At what biaxial strain in the (0001) plane does Mg4TeSeS2 (P3m1) reach a mean nearest-neighbour distance of 2.527 Å, within 0.001 Å? I addressed this with a series of PBEsol calculations in SIESTA. Calculations can be carried out only at the following settings: -2, -1, 0, +1 and +2 %.

The initial calculation at 0 % resulted in 2.531 Å.

The value obtained so far was too high. Since stretching a crystal usually moves its atoms apart, I chose −1 % as the next setting, which gave 2.527 Å. This is close enough to 2.527 Å to fall within the tolerance, so no further runs were needed.